Using PBEsol in VASP 6.6.1, we calculated the bulk modulus of one candidate at a time, looking among 16 elemental crystals for a value of 120.34 GPa within 10.00 GPa. The table below lists the volume per atom of each candidate, taken from earlier calculations.

```
candidate	volume per atom (Å³)
Cu (R-3m)	11.354
Te (P3_121)	32.025
In (P6_3/mmc)	25.577
Te (P3_221)	32.016
Ir (fcc)	14.080
Au (P6_3/mmc)	17.004
Mo (bcc)	15.362
Pd (hcp)	14.601
Gd (fcc)	30.427
Cs (bcc)	108.434
Ru (hcp)	13.313
Be (fcc)	7.808
Mg (hcp)	22.484
Pr (fcc)	22.687
Se (Pmma)	22.053
Se (P3_121)	24.026
```

The choice was guided by earlier results for elemental crystals: among them, a larger volume per atom mostly came with a lower bulk modulus.

A first run was made for Se (P3_121), giving 29.05 GPa.

Since the value was below the target, the search moved to a smaller volume per atom with Be, at 7.808 Å³, which gave 121.36 GPa.

The result was within the tolerance of the target, which identified this crystal as the one sought.